# Matching a prescribed maximum zone-centre phonon frequency without LO shift within crystals of three elements

Among 11 crystals of three elements, one with a maximum zone-centre phonon frequency without LO shift of 211.0 cm⁻¹ within 20.0 cm⁻¹ is sought. Candidates are calculated one after another using PET-MAD-S 1.6 in UPET 0.3.1.

From earlier calculations, the candidates have the following values of bulk modulus.

<table>
<tr><th>candidate</th><th>structure</th><th>bulk modulus (GPa)</th></tr>
<tr><td>W5Si7Ge3</td><td>Fmm2</td><td>192.2</td></tr>
<tr><td>Cu2AgSn</td><td>Heusler</td><td>104.1</td></tr>
<tr><td>Al4Sb3As</td><td>R3m</td><td>54.4</td></tr>
<tr><td>Si8Ge7C</td><td>C2</td><td>88.9</td></tr>
<tr><td>ZrPdPb2</td><td>P4/nmm</td><td>70.8</td></tr>
<tr><td>GaBiN2</td><td>R-3m</td><td>181.0</td></tr>
<tr><td>Al2GaAs3</td><td>I-4m2</td><td>66.7</td></tr>
<tr><td>InCu4Sn</td><td>F-43m</td><td>96.4</td></tr>
<tr><td>Zr2Si3C5</td><td>R3m</td><td>166.4</td></tr>
<tr><td>Zr5Al2C3</td><td>R-3m</td><td>128.1</td></tr>
<tr><td>Cu3SbTe4</td><td>C2/m</td><td>50.0</td></tr>
</table>

Earlier calculations on crystals of three elements indicate that bulk modulus and maximum zone-centre phonon frequency without LO shift mostly rise together: a higher bulk modulus usually accompanies a higher maximum zone-centre phonon frequency without LO shift. The candidates are chosen accordingly. The initial calculation, for Zr5Al2C3, yields 609.9 cm⁻¹. As the result exceeds the target, the next candidate has a lower bulk modulus. This is Cu3SbTe4, at 50.0 GPa, which gives 214.4 cm⁻¹. This crystal is therefore the one sought, and the search ends.